This problem asks for the biaxial strain in its plane that brings the mean nearest-neighbour distance of GaInSe2 (single layer) to 2.5556 Å, within 0.0020 Å. Each run is a PBEsol calculation in GPAW. The settings for which runs can be made are limited to 0, +1, +2 and +4 %. Values between or beyond these cannot be calculated.

The first run, at +2 %, gives 2.5714 Å.

It is known that stretching a crystal usually moves its atoms apart. As the value so far is too high, the next setting lies on the side this indicates, and the run at +1 % gives 2.5628 Å.

The straight line through the two most recent results meets the target at roughly +0.2 %. At 0 %, the nearest setting available, the result is 2.5545 Å.

The target is thus met within the tolerance, and the search concludes after three runs.